We look for a crystal with an electron affinity of 1.7 eV, within 0.1 eV, among 8 films that contain caesium. Candidates are calculated one at a time with LDA, using VASP. For each candidate, the mean nearest-neighbour distance has been calculated before. These values are collected in the table below.

```json
[
  {"candidate": "CsPbBr3(010)", "crystal structure": "Pnma", "film": "4.5 Å", "mean nearest-neighbour distance (Å)": 2.98},
  {"candidate": "Cs2ICl(11-20)", "crystal structure": "R-3m", "film": "10.0 Å", "mean nearest-neighbour distance (Å)": 3.38},
  {"candidate": "CsICl2(11-20)", "crystal structure": "R-3m", "film": "6.0 Å", "mean nearest-neighbour distance (Å)": 2.76},
  {"candidate": "CsCl(110)", "crystal structure": "CsCl type", "film": "11.2 Å", "mean nearest-neighbour distance (Å)": 3.40},
  {"candidate": "CsRb2Cl3(110)", "crystal structure": "–", "film": "8 Å, Rb at the surface", "mean nearest-neighbour distance (Å)": 3.33},
  {"candidate": "CsSc3Au2Te6(110)", "crystal structure": "C2/m", "film": "12.0 Å", "mean nearest-neighbour distance (Å)": 2.80},
  {"candidate": "CsAg2Cl3(110)", "crystal structure": "–", "film": "8 Å, Ag at the surface", "mean nearest-neighbour distance (Å)": 2.97},
  {"candidate": "CsTl2Cl3(110)", "crystal structure": "–", "film": "8 Å, Tl at the surface", "mean nearest-neighbour distance (Å)": 3.26}
]
```

Earlier results for films that contain caesium show that those with a larger mean nearest-neighbour distance mostly have a smaller electron affinity. This guides the choice of candidates. We start with CsCl(110), which gives 1.1 eV. That is too low. A candidate with a smaller mean nearest-neighbour distance is needed, so CsRb2Cl3(110) (3.33 Å) comes next and gives 1.7 eV. This crystal meets the requirement, and the search ends here.